Finding a crystal with a wanted bulk modulus among crystals that contain mercury

The question here is which of 11 crystals that contain mercury has a bulk modulus of 53.65 GPa, within 0.80 GPa. The bulk modulus is calculated one candidate at a time with PET-MAD-S 1.6 in UPET. The following table shows the mean nearest-neighbour distance of the candidates, which is known from earlier calculations.

```
candidate            mean nearest-neighbour distance (Å)
Cs4Hg2TeS3 (Pm)                                     2.86
Hg4Se3S (Cm)                                        2.63
Cd4Hg2Te3Se3 (P3m1)                                 2.72
Ga2InHg3C3 (P-62m)                                  2.16
Hg3SeS2 (I-4m2)                                     2.59
CdHg2SnSe4 (Pmmm)                                   2.87
Hg2SeS (P-4m2)                                      2.61
HgCdSe2 (R3m)                                       2.66
Zn3HgTe2S2 (P3m1)                                   2.47
HgPbTe2 (R-3m)                                      3.14
Cd3Hg3Te4Se2 (P3m1)                                 2.77
```

For crystals that contain mercury, previous calculations suggest that a larger mean nearest-neighbour distance usually goes together with a smaller value of the bulk modulus. The search made use of this trend.

Starting with Cs4Hg2TeS3, the bulk modulus comes out as 14.35 GPa. The result lies below the target, so Zn3HgTe2S2 is tried next, as its mean nearest-neighbour distance is smaller (2.47 Å). It gives 54.14 GPa. This matches the target of 53.65 GPa within the tolerance, so the search among the crystals ends here.